### Search over biaxial strain in the (11-20) plane for a target mean nearest-neighbour distance in ZnSiN2 (P3m1)

Using PET-MAD-S 1.6 in UPET, the biaxial strain in the (11-20) plane is varied until the mean nearest-neighbour distance of ZnSiN2 (P3m1) lies within 0.0008 Å of 1.7864 Å. Runs are possible at 0, +1, +2 and +3 % only, so the answer has to be one of these settings.

Starting at 0 %, the calculation gives 1.7765 Å. The value so far is too low. Since stretching a crystal usually moves its atoms apart, the next setting is +2 %, which gives 1.7847 Å. That step was in the right direction yet too small. Going further, to +3 %, gives 1.7888 Å. The search ends without a match. Settings +2 % and +3 % are neighbours and their results bracket 1.7864 Å, yet both fall outside the tolerance. Of the two, +2 % comes closest at 1.7847 Å. Linear interpolation puts the target at about +2.4 %.

For reference, each run described above appears in the following table, in order of execution.

```
strain (%),mean nearest-neighbour distance (Å)
0,1.7765
2,1.7847
3,1.7888
```